To identify a crystal with a density of 5.6 g/cm³ (tolerance 0.4 g/cm³) among 11 crystals of two elements, candidates were calculated sequentially with r2SCAN+rVV10 in VASP 6.6.1.

For all candidates the mean atomic mass is available in advance:

```
candidate,mean atomic mass (u)
InTe (P-6m2),121
ScSe (NiAs type),62
B2Te3 (R-3c),81
Sc2Se3 (R-3m),65
Ru3Mo (Cu3Au type),100
Au3Pd (Cu3Au type),174
Si7Pb (I-42m),50
PtPb (NiAs type),201
TaN (rock salt),97
VSi2 (Fddd),36
HgSe (Pnma),140
```

Earlier results show that densities of crystals of two elements mostly rise with their mean atomic masses. The choice of candidates follows this. First run: HgSe, with a density of 8.5 g/cm³. Too high. Moving to a lower mean atomic mass, the next run is InTe (mean atomic mass 121 u), with a result of 5.6 g/cm³. With this result the target of 5.6 g/cm³ is met. This is the crystal sought.